At which biaxial strain in the (001) plane does the density of states near the Fermi level of TiCoAuMo (P4mm) come to 1.07 states/eV per atom, within 0.01 states/eV per atom? This is determined here by calculations with PBE, carried out in VASP 6.6.1. Runs can be performed at -1.6, -0.8, 0, +0.8 and +1.6 %, and at no settings in between.

We start at 0 %, where the calculation yields 1.02 states/eV per atom. The first value lies below the target, but with only one point the direction is unclear. A second run at +0.8 % gives 1.04 states/eV per atom.

According to a straight line through the previous two runs, the target lies at about +2.00 %. At +1.6 %, the setting closest to this, the calculation gives 1.07 states/eV per atom. That value is close enough to the target of 1.07 states/eV per atom, and no further runs are needed.

The runs discussed above are summarized below, listed in the sequence in which they were made.

```
strain (%)  DOS within 0.2 eV of the Fermi level (states/eV per atom)
0                                                                1.02
0.8                                                              1.04
1.6                                                              1.07
```